This section describes a search among 10 crystals that contain nickel for a density of 8.9 g/cm³, with a tolerance of 0.2 g/cm³. Calculations are performed with PBEsol in VASP, one candidate at a time.

The mean atomic mass of each candidate is already known and is listed in the following table.

```
candidate           mean atomic mass (u)
Ni3O2 (R-3m)                          42
Fe3CoNi6Pt2 (Pm)                      81
HfVNi6 (P-6m2)                        73
Co2NiIr (P-6m2)                       92
FeNiPdRh (Pmmm)                       81
CaCoNiSi2 (I-4m2)                     43
BaNiSe3 (P6_3/mmc)                    87
CoNiRu2Si8 (R3m)                      45
Co2NiPd (P4/mmm)                      71
AlNiCuIr (Pmmm)                       85
```

The choice of candidates is guided by earlier results for crystals that contain nickel, in which a higher mean atomic mass mostly goes with a higher density. The calculation of CaCoNiSi2 is carried out first and gives 4.8 g/cm³. This result is below the target, so a crystal with a higher mean atomic mass is taken next: HfVNi6, whose mean atomic mass is 73 u. It gives 10.4 g/cm³. From the last two results, a linear estimate points to a mean atomic mass of roughly 65 u. Among those left, Co2NiPd is closest with 71 u. It returns 10.2 g/cm³. This result is above the target, so a crystal with a lower mean atomic mass is taken next: CoNiRu2Si8, whose mean atomic mass is 45 u. It gives 5.5 g/cm³. The search was ended at this stage. According to the guiding rule and the values computed so far, a mean atomic mass between 45 u and 71 u would be required. None of the untried candidates has a mean atomic mass in that range. The closest value, 10.2 g/cm³, was obtained for Co2NiPd.